### Finding a crystal with the required estimated Vickers hardness among crystals of four elements

Problem: which of the 12 crystals of four elements has an estimated Vickers hardness of 6.1 GPa, to within 0.1 GPa? The estimated Vickers hardness is calculated with PBEsol in the unnamed plane-wave code, one candidate at a time.

For reference, earlier calculations provide the bulk modulus of every candidate:

| candidate | bulk modulus (GPa) |
|---|---|
| Al4SbAsP2 (Pmm2) | 73.0 |
| Al3GaIn2P6 (P31m) | 79.4 |
| AlGa2In2P5 (Cm) | 77.1 |
| In4SbAsP2 (I-42m) | 56.4 |
| AlGa2AsP2 (C222_1) | 80.2 |
| Al4GaInN6 (Cm) | 185.8 |
| Al3In2As2P3 (R3m) | 72.3 |
| Ga4SbAs2P (P-42m) | 66.6 |
| AlGaInSb3 (P3m1) | 48.6 |
| AlGa2Sb2As (C222_1) | 57.5 |
| AlGa2As2P (P3m1) | 74.7 |
| AlGaAsP (Pm) | 78.0 |

In earlier results for crystals of four elements, the bulk modulus and estimated Vickers hardness mostly rise together, a higher bulk modulus going with a higher estimated Vickers hardness. This shapes the choice.

1. Starting with AlGa2AsP2, the calculated estimated Vickers hardness is 7.2 GPa.
2. The value is too high. Moving to a lower bulk modulus, Al3In2As2P3 (72.3 GPa) gives 5.5 GPa.
3. Below target, so the next candidate has a higher bulk modulus. This is Al3GaIn2P6, at 79.4 GPa, giving 6.1 GPa.

This is the crystal we were looking for, so the search ends here.